Finding the share of Co replaced by Ir that gives Co2W (cubic Laves) the wanted density

To find the share of Co replaced by Ir that brings the density of Co2W (cubic Laves) to 19.26 g/cm³, within a tolerance of 0.30 g/cm³, a sequence of PBEsol calculations was run with VASP. It should be kept in mind that the available settings are limited to 0, 25, 50, 75 and 100 %.

The first run, at 0 %, gives 14.40 g/cm³. A value that is too low at the very end of the range leaves only the settings on one side to be tried, and the search accordingly moved to 50 %, where the result was 17.93 g/cm³.

Linear estimation from the two most recent results places the target near 69 %. The closest setting on offer is 75 %, where the result is 19.41 g/cm³. This value is within the tolerance of the target, so no further runs were needed, and the search was complete after three runs.